At which thickness of a film with (11-20) faces does the surface energy of ZrMoN2 (P-6m2) come to 2.485 J/m², within 0.009 J/m²? We answer this with PBEsol calculations in Quantum ESPRESSO. Runs are available at 4.4, 5.9, 7.3 and 8.8 Å and at no other setting.

At 5.9 Å, the first calculation yields 2.377 J/m².

Too low so far. Lacking a direction from a single run, we calculate at 7.3 Å and obtain 2.342 J/m².

This step goes in the wrong direction. We switch to 4.4 Å, on the opposite side, and obtain 2.482 J/m².

This falls inside the tolerance, and no further run is needed.